**The strain along [001] under uniaxial stress that gives ZrAl (P4/mmm) a chosen Fermi velocity**

At which strain along [001] under uniaxial stress does the Fermi velocity of ZrAl (P4/mmm) reach 5.286 ×10⁵ m/s? A deviation of 0.003 ×10⁵ m/s is allowed. The runs use r2SCAN in VASP. The settings at which a calculation may be performed are restricted to -1.6, -0.8, 0, +0.8 and +1.6 %.

At 0 %, the first run yields 5.262 ×10⁵ m/s. The value is too low. With one run, the direction is open. A second run at -0.8 % yields 5.236 ×10⁵ m/s. A linear estimate from the last two runs points to about +0.74 %. The run at +0.8 % is the nearest possible. Its value is 5.284 ×10⁵ m/s. The target is met within the tolerance. That ends the search after three runs.